# Selection by band gap among crystals of space group Cmmm that contain oxygen

The band gap of 10 crystals of space group Cmmm that contain oxygen is calculated one candidate at a time, with TPSS in VASP, until one comes within 0.1 eV of 1.4 eV. Before these calculations, the structures had been relaxed with r2SCAN. The mean atomic mass of each candidate is already known and is listed below.

\begin{tabular}{lr}
\hline
candidate & mean atomic mass (u) \\
\hline
HfSn3O8 & 55 \\
Ni2PbO3 & 62 \\
Sr3Zr2SnO9 & 47 \\
MgZnO2 & 30 \\
VIrO4 & 51 \\
HfTi3O8 & 38 \\
IrRuO4 & 60 \\
WTeO6 & 51 \\
SiGeO4 & 27 \\
CaZnO2 & 34 \\
\hline
\end{tabular}

Among crystals of space group Cmmm that contain oxygen, earlier calculations indicate that those with a higher mean atomic mass generally have a smaller band gap, and the selection was made on this basis. VIrO4 is calculated first and gives 0.0 eV. The value falls short of the target. The next candidate therefore has a lower mean atomic mass: CaZnO2, at 34 u, which gives 1.9 eV. A straight line through the last two results puts the target at a mean atomic mass of about 38 u. Of the remaining candidates, HfTi3O8 comes nearest, with 38 u, and gives 1.4 eV. Its value lies within the tolerance, and it is thus the crystal sought.